## Finding the biaxial strain in the (0001) plane that gives MgSO (R3m) a chosen volume per atom

We want to know the biaxial strain in the (0001) plane at which MgSO (R3m) has a volume per atom of 14.72 Å³, to within 0.03 Å³. The runs below were done with PBEsol in VASP 6.6.1. Results can be looked up for the settings -0.8, 0, +0.8 and +1.6 %, but not for any intermediate setting.

At 0 %, the first run gives 14.37 Å³.

We know that stretching a crystal usually gives it more volume. With the value too low, the next run uses +0.8 % and gives 14.56 Å³.

A linear estimate from the last two runs puts the target near +1.47 %. We use the closest available setting, +1.6 %, and get 14.74 Å³.

Since this is within the tolerance, the search is complete.